At which shear strain between [1-100] and [11-20] does the mean nearest-neighbour distance of MoN (NiAs type) reach 2.151 Å, to within 0.001 Å? We answer this with PBEsol calculations in GPAW. Only the settings 0, +2.25, +4.5 and +6.75 % are available for runs.

The first run, at 0 %, gives 2.157 Å. Since the first run already used a setting at the edge of the range and gave too high a value, only one direction is left. The run with +2.25 % gives 2.154 Å. A linear estimate from the last two runs puts the target near +4.5 %. We run at +4.5 %, the closest setting available, and get 2.151 Å. This meets the target of 2.151 Å within the tolerance, so no further runs are needed. In total the search took three runs.